## Searching among crystals of space group P-42m for a chosen maximum zone-centre phonon frequency without LO shift

Here the search runs over 14 crystals of space group P-42m: the aim is a maximum zone-centre phonon frequency without LO shift of 698.6 cm⁻¹, within 10.0 cm⁻¹, and each candidate is calculated on its own with PBEsol in the unnamed plane-wave code. Previous calculations supply the volume per atom of all the candidates, gathered in the table below.

```
candidate	volume per atom (Å³)
Si14GeSn	20.9
Si14SnPb	21.8
LiTaCu2S4	22.2
Sc2Ga5InN8	12.5
LiTaCu2Te4	27.6
InAgO	19.7
LiTaCu2Se4	24.1
YAl2InN4	13.3
Al2InAsN4	12.7
HfGe3O8	10.0
NaInO	21.5
ZrHf3O8	11.0
ZrHf2TiO8	10.7
HfSn3O8	11.3
```

Among crystals of space group P-42m, a larger volume per atom has usually gone together with a lower maximum zone-centre phonon frequency without LO shift. That pattern steers the search. First up is LiTaCu2Te4: its maximum zone-centre phonon frequency without LO shift comes out at 367.0 cm⁻¹. The last result is too low. Going to a smaller volume per atom means Al2InAsN4, with 12.7 Å³, and its result is 638.8 cm⁻¹. To bring the value up, the next choice has a smaller volume per atom: HfGe3O8, at 10.0 Å³, giving 814.5 cm⁻¹. A straight line through the last two results puts the target at a volume per atom of about 11.8 Å³. The nearest of the remaining candidates is HfSn3O8, at 11.3 Å³, and it gives 705.5 cm⁻¹. This is the crystal being sought, so the search ends here.